Locating a target value of electronic permittivity among crystals that contain scandium

This section describes a search among 12 crystals that contain scandium for an electronic permittivity of 4.828 (tolerance 0.200). Candidates were calculated sequentially with PBEsol in VASP. The table below gives the band gap of each candidate, taken from earlier calculations.

```
candidate           band gap (eV)
MgScGaO4 (Imma)             3.340
RbScTiO4 (I4mm)             2.017
LuYScAlO6 (R3)              4.368
Sc2GaInN4 (Pmm2)            1.555
YScIn2N4 (Pmm2)             1.431
Sc2O3 (R-3)                 4.106
Y2ScGaN4 (R3m)              0.493
ScNbSiGeO8 (I-4m2)          3.133
YSc2InN4 (R-3m)             0.640
ScP (zinc blende)           1.506
Sc2AlGaS6 (R3)              1.460
ScAl2GaO6 (Imm2)            2.647
```

Among crystals that contain scandium, a larger band gap has in earlier results mostly gone with a lower electronic permittivity. The selection of candidates was guided accordingly.

1. The first candidate is YScIn2N4, for which the electronic permittivity comes out at 9.332.
2. Since the result is too high, a candidate with a larger band gap was selected, namely MgScGaO4 (3.340 eV), which gives 3.912.
3. Joining the last two points by a straight line suggests a band gap of roughly 3.017 eV. We therefore calculated ScNbSiGeO8 (3.133 eV), the closest of those left, obtaining 4.866.

Its value matches the target of 4.828 within the tolerance, so this is the crystal being looked for.